**Searching films that contain silicon for a wanted ionisation energy**

We want to find which of 17 films that contain silicon has an ionisation energy of 5.495 eV, within 0.100 eV. We calculate the ionisation energy for one candidate at a time with LDA in GPAW. The calculations use crystal structures that we relax beforehand with r2SCAN.

Each candidate's band gap is known from earlier calculations. The values are as follows.

```
candidate       crystal structure              film  band gap (eV)
K2SiF6(110)                 Fm-3m            11.4 Å           6.64
Si2Ge(11-20)                 P3m1   7.8 Å, H-capped           1.23
Si5Sn(11-20)                 P3m1   7.9 Å, H-capped           1.09
CuSiAsS(11-20)                R3m             3.8 Å           1.28
SiGe5(010)                   Imm2  18.2 Å, H-capped           0.53
TiSi3C4(11-20)               P3m1             7.8 Å           0.76
Si3Ge4C(11-20)               P3m1             3.7 Å           0.72
Si3N4(0001)                P6_3/m             4.4 Å           1.30
SiGe2(100)                   C2/m  11.9 Å, H-capped           1.00
CdSiTeC(11-20)                R3m             5.8 Å           0.69
SiC(10-10)               wurtzite   8.0 Å, H-capped           2.85
SiO2(001)                    C2/c            13.7 Å           2.08
Si3Ge(010)                 Pmc2_1  20.1 Å, H-capped           0.47
Si4GeSn(11-20)               P3m1   8.1 Å, H-capped           1.11
SnSiO4(010)                  Cmmm            12.9 Å           1.48
Si3Sn(11-20)                 P3m1  10.0 Å, H-capped           1.05
ZrSiC2(11-20)                 R3m             9.9 Å           0.71
```

Earlier results show a trend for films that contain silicon. When their band gap is larger, their ionisation energy is mostly higher as well, so I let this guide the choice. The search opens with Si3Ge4C(11-20), which gives 4.979 eV. Because the result is too low, we move to a larger band gap and choose Si3N4(0001) (1.30 eV). Its result is 6.080 eV. The last two results suggest, by a straight line, a band gap of about 0.99 eV for the target. Among the candidates left, SiGe2(100) (1.00 eV) is nearest, and its result is 4.359 eV. The value falls short of the target. We therefore try CuSiAsS(11-20), which has a larger band gap of 1.28 eV, and obtain 5.559 eV. This matches 5.495 eV within the tolerance, so the search ends here after four runs.